I had 13 crystals of space group Pa-3 and wanted one with an effective hole mass of 0.65 mₑ, give or take 0.10 mₑ. Using PBEsol in VASP 6.6.1, I calculated the effective hole mass for one candidate after another.

I started from earlier calculations, which provide the band gap of every candidate, as listed below.

<table>
<tr><th>candidate</th><th>band gap (eV)</th></tr>
<tr><td>CdSe2</td><td>0.56</td></tr>
<tr><td>AlAs</td><td>0.34</td></tr>
<tr><td>MgSe2</td><td>1.61</td></tr>
<tr><td>ScHO2</td><td>4.02</td></tr>
<tr><td>CdTe2</td><td>0.32</td></tr>
<tr><td>AlN</td><td>2.20</td></tr>
<tr><td>AlHO2</td><td>5.43</td></tr>
<tr><td>MgTe2</td><td>0.99</td></tr>
<tr><td>ZnSe2</td><td>0.68</td></tr>
<tr><td>ZnN2O6</td><td>3.37</td></tr>
<tr><td>PtN2</td><td>1.61</td></tr>
<tr><td>AlP</td><td>1.05</td></tr>
<tr><td>MnN2O6</td><td>1.27</td></tr>
</table>

Earlier results for crystals of space group Pa-3 show that those with a larger band gap mostly have a larger effective hole mass, and I used this to guide my choice.

I started with AlP, which gives 0.30 mₑ. Since the value is too low, I chose MgSe2, with a band gap of 1.61 eV, which is larger. The result is 0.71 mₑ. That value is what I was looking for, so the search ends with this crystal.